The exercise asked at which thickness of a hydrogen-capped film with (110) faces the minimum direct gap of GeSiC2 (I-42d) reached 2.38 eV, within 0.03 eV. Calculations with PBE in CP2K were used to answer it. The available settings were 6.4, 7.9, 9.5 and 11.1 Å, and no calculations were made between or beyond them.

At 6.4 Å, the first calculation gave 2.63 eV. With the first run at the end of the available range and its result too high, every remaining candidate lay on one side. We took 9.5 Å next and obtained 2.22 eV. The runs at 6.4 Å and 9.5 Å fell on either side of the target. A run at 7.9 Å, between them, gave 2.37 eV. The result was close enough to 2.38 eV, within the tolerance, and the search stopped here.